**Films that contain selenium screened for a given ionisation energy**

We searched 11 films that contain selenium for one with an ionisation energy of 6.0 eV, within 0.1 eV, calculating the ionisation energy of each candidate in turn with PBEsol in VASP 6.6.1. For each candidate, the band gap was available from previous calculations. These values are listed here.

```
candidate,crystal structure,film,band gap (eV)
GeSe2(010),Fdd2,9.8 Å,1.1
Mg2ZnSe2S(100),Cmc2_1,18.5 Å,2.5
NaLiSb2Se4(010),Cm,11.5 Å,0.4
GaCuSe2(110),I-42d,9.8 Å,1.1
Zn3SeS2(11-20),P3m1,3.9 Å,2.7
NaBiSeS(11-20),R3m,8.2 Å,1.6
GaAgSeS(010),Cc,12.3 Å,1.3
MgPbSeS(11-20),P-6m2,3.9 Å,2.0
GaInSeS(100),Pmn2_1,5.8 Å,0.6
Ge2TeSe(11-20),R3m,10.1 Å,0.5
Ga2SeS(100),Pmn2_1,9.3 Å,1.3
```

For films that contain selenium, earlier results had shown that the band gap and the ionisation energy mostly rose together, with a larger band gap giving a higher ionisation energy. We relied on this when choosing.

We started with MgPbSeS(11-20), which gave 5.4 eV. The result was below the target, and we moved to a larger band gap with Zn3SeS2(11-20) (2.7 eV), which gave 6.0 eV. This crystal met the requirement, and no further candidates were checked.